# A target maximum zone-centre phonon frequency without LO shift among crystals of four elements

The question is which of 10 crystals of four elements has a maximum zone-centre phonon frequency without LO shift of 384.39 cm⁻¹, within 5.00 cm⁻¹. I calculated the maximum zone-centre phonon frequency without LO shift with GFN1-xTB in tblite, one candidate at a time. The mean atomic mass is already known for every candidate:

```
candidate          mean atomic mass (u)
Al2In5As3P4 (R3m)                    70
AlGa5As5N (Pm)                       64
Al2GaAsP2 (I-4m2)                    43
Al2Ga4As3P3 (Cm)                     54
Al5GaAs3P3 (P3m1)                    44
Ga3InSbP3 (Pmm2)                     67
AlGa7Sb2As6 (Pm)                     76
TiWMo2Se8 (P-6m2)                    88
TaWMo2Se8 (Pmm2)                     99
NbSi3Ge2C2 (Cm)                      43
```

Earlier results for crystals of four elements show that a higher mean atomic mass mostly goes with a lower maximum zone-centre phonon frequency without LO shift, so that's a useful guide for picking the next candidate.

TaWMo2Se8 comes first, at 297.53 cm⁻¹. Too low. Moving to a lower mean atomic mass, the next candidate is TiWMo2Se8 (88 u), which gives 296.42 cm⁻¹. TiWMo2Se8 went in the opposite direction to what the mean atomic mass suggested, so the mean atomic mass is only a rough guide. Since the result is below the target, I picked a crystal with a lower mean atomic mass, AlGa7Sb2As6 with 76 u, and got 347.03 cm⁻¹. Drawing a straight line through the previous two points, the target should be near a mean atomic mass of 67 u. The nearest remaining candidate is Ga3InSbP3, at 67 u, which gives 344.27 cm⁻¹. Ga3InSbP3 went in the opposite direction to what the mean atomic mass suggested, so the mean atomic mass is only a rough guide. Since the result is below the target, I picked a crystal with a lower mean atomic mass, AlGa5As5N with 64 u, and got 387.41 cm⁻¹. This one meets the target of 384.39 cm⁻¹, so the search ends here after five runs.